Target minimum direct gap among crystals of space group Cm that contain selenium

Target: a minimum direct gap of 1.290 eV, within 0.010 eV, among 8 crystals of space group Cm that contain selenium. Each candidate is calculated in turn with HSE06@PBE in GPAW 26.7.0. The crystal structures were relaxed beforehand with r2SCAN+rVV10. Known values of the mean atomic mass for the candidates:

| candidate | mean atomic mass (u) |
|---|---|
| WMoTeSe3 | 107.38 |
| Mo4Te4Se3S | 96.93 |
| Ge2Sb4Te5Se3 | 107.66 |
| HgPbSe2 | 141.43 |
| CdPbSe2 | 119.39 |
| PtSn2Se3S3 | 85.07 |
| W4Te7Se | 142.29 |
| ZnPbSe2 | 107.63 |

The choice is guided by earlier results for crystals of space group Cm that contain selenium: where the mean atomic mass is higher, the minimum direct gap is mostly smaller.

We start with CdPbSe2, which gives 1.424 eV.

The value is above the target. A candidate with a higher mean atomic mass, HgPbSe2 at 141.43 u, gives 1.452 eV.

Against the rule of thumb, HgPbSe2 moved the result away from the target. The mean atomic mass is not all that counts, and the search goes on. To lower the result, W4Te7Se is chosen for its higher mean atomic mass of 142.29 u. It gives 1.289 eV.

This lies within tolerance, so this crystal is the one sought.